The question here is at which strain along [001] under uniaxial stress the density of SnPbO3 (Amm2) reaches 8.55 g/cm³, within 0.01 g/cm³. We answer it with PBE calculations in CP2K 2026.2. Only the settings -3, -2, -1 and 0 % were available for the runs.

We begin at -1 %, which yields 8.46 g/cm³. Because stretching a crystal usually lowers its density, a result that is too low tells us which side of the range to try next. We therefore choose -3 % and obtain 8.55 g/cm³. This is within the tolerance, and the search ends with two runs in total.